# Screening crystals that contain aluminium for a target effective electron mass

Which of 10 crystals that contain aluminium has an effective electron mass of 0.33 mₑ? A deviation of up to 0.01 mₑ is accepted. The effective electron mass is computed with PBE in VASP, for one crystal after another. The following table lists the band gap of each candidate. These values come from earlier calculations.

| candidate | band gap (eV) |
|---|---|
| Al5Sb2As3 (R3m) | 0.479 |
| ScAlSi2O7 (C2) | 4.553 |
| AlIn3O6 (R-3) | 1.535 |
| Al3GaO6 (Pm) | 3.148 |
| Al2Ga6As7P (Cm) | 0.606 |
| Sc2AlInN4 (P-4m2) | 1.696 |
| Al2PN (Pmc2_1) | 0.564 |
| Sc2Al3GaIn2O12 (R3) | 3.254 |
| Y3AlInN5 (Cm) | 1.850 |
| Sc5Al2N7 (R-3m) | 0.301 |

The choice of candidates is guided by earlier results for crystals that contain aluminium. In these, the effective electron mass is mostly larger when the band gap is larger.

The first calculation is for Al5Sb2As3. The effective electron mass is 0.09 mₑ. The value falls short of the target. A crystal with a larger band gap is chosen next: AlIn3O6, at 1.535 eV. It gives 0.19 mₑ. Fitting a straight line to the last two results gives a band gap of about 3.013 eV. Of the candidates left, Al3GaO6 is closest, with 3.148 eV. It yields 0.33 mₑ. Its result matches the target of 0.33 mₑ within the tolerance. This crystal is the one sought.